At what biaxial strain in the (110) plane does the maximum zone-centre phonon frequency without LO shift of AlCu (P4/mmm) reach 288.1 cm⁻¹, within 2.0 cm⁻¹? To be settled by r2SCAN calculations in the unnamed code. The available settings are -2, -1, 0, +1 and +2 %. No runs are possible between or beyond them.

Run 1, at 0 %, gives 269.6 cm⁻¹. The value is too low, but a single run gives no direction. Tried +1 % next and got 261.4 cm⁻¹. The last two runs, joined by a straight line, meet the target at roughly -2.3 %. Using -2 %, the nearest available, gives 286.8 cm⁻¹. That meets the target of 288.1 cm⁻¹ within tolerance. No further runs needed.